### Selection of a crystal with a given band gap from crystals that contain hafnium

A band gap of 5.77 eV, within 0.03 eV, is looked for among 13 crystals that contain hafnium. Candidates are calculated singly with PBE+D3(BJ) in the unnamed plane-wave code.

Already available for all candidates is the mean atomic mass, as listed below.

```
candidate,structure,mean atomic mass (u)
HfTiTe4,P-3m1,122.79
ZrHf2PtS8,P-1,74.98
HfS2,CdI2 type,80.87
HfSnSe4,P2/m,102.18
HfPtS4,P2/m,83.64
HfW2Se2S4,Cm,92.48
ZrHf2S6,C2/m,71.17
ZrHfSnSe6,P312,95.81
ZrHfF8,C222,42.17
HfTaSe4,P-6m2,112.55
HfSn3Se2S6,C2/m,73.74
HfVS4,C2/m,59.61
HfSe2,P6_3/mmc,112.14
```

Earlier results for crystals that contain hafnium show that those with a higher mean atomic mass mostly have a smaller band gap. This was used to guide the choice of candidates.

A first calculation for HfTaSe4 yields 0.00 eV.

With the result below the target, ZrHfF8 is calculated next, as its mean atomic mass of 42.17 u is lower. This yields 5.78 eV.

The target of 5.77 eV is met within the tolerance, so this crystal is the one that was looked for.